Which of 9 crystals of three elements has a minimum direct gap of 1.28 eV, within 0.20 eV? The minimum direct gap is calculated with PBEsol in SIESTA, one candidate at a time. Before these calculations, each structure was relaxed with r2SCAN.

Each candidate is listed with its known mean atomic mass:

```
candidate,structure,mean atomic mass (u)
Lu2Si2O7,Fd-3m,47.1
GaIn3O6,R3,51.0
Hf2SnO6,P-3m1,63.5
LuSbO3,R-3,68.9
LiTaS2,P6_3/mmc,63.0
Li2SiF6,P321,17.3
Ga3B2As5,R3m,60.5
Al5GaSb6,P3m1,77.9
AlGaO3,R3c,28.9
```

Among crystals of three elements, those with a higher mean atomic mass have mostly had a smaller minimum direct gap in earlier results, and the search uses this.

For Ga3B2As5, the first candidate, the minimum direct gap is 0.19 eV. The result lies below the target, so GaIn3O6 is tried next, as its mean atomic mass is lower (51.0 u). It gives 1.38 eV. The target of 1.28 eV is met by GaIn3O6, at 1.38 eV, after two runs.